Here I looked for the share of Cd replaced by Hg that gives Mg2Cd3Te5 (I-4m2) a lattice parameter c of 32.375 Å, allowing a deviation of 0.008 Å. All runs used PET-MAD-S 1.6 in UPET. Keep in mind that we can only run the calculations at 0, 16.7, 66.7, 83.3 and 100 %, so the answer has to be one of those settings.

The first run, at 83.3 %, gives 32.408 Å. The value is too high, but a single run cannot show which way the setting should change. A second run at 66.7 % gives 32.440 Å.

Moving this way made things worse. Going back to the other side, at 100 %, gives 32.380 Å. This is close enough to the target of 32.375 Å, and the search ends after three runs.